For GeO2 (rutile), the biaxial strain in the (100) plane yielding a phonon-limited electron mobility at 300 K normal to the strained plane of 365 cm²/(V s) to within 3 cm²/(V s) is sought. PBEsol calculations with Quantum ESPRESSO are used for this purpose. Mobilities combine HSE06 bands (VASP) with GGA electron–phonon couplings (Quantum ESPRESSO). The accessible settings were limited to 0, +1.5, +3 and +4.5 %, and no intermediate values were considered.

The first run, at 0 %, gives 351 cm²/(V s).

The value from the first run at an extreme setting was found to be too low, which left settings on one side only. +3 % was taken next and gave 396 cm²/(V s).

From a straight line through the two most recent results, the target is expected at about +0.9 %. At +1.5 %, the nearest available setting, 366 cm²/(V s) is obtained.

The target of 365 cm²/(V s) is thus met within the tolerance, and no further runs were required.

The runs are summarized below in chronological order.

```
strain (%)  phonon-limited electron mobility at 300 K normal to the strained plane (cm²/(V s))
0                                                                                          351
3                                                                                          396
1.5                                                                                        366
```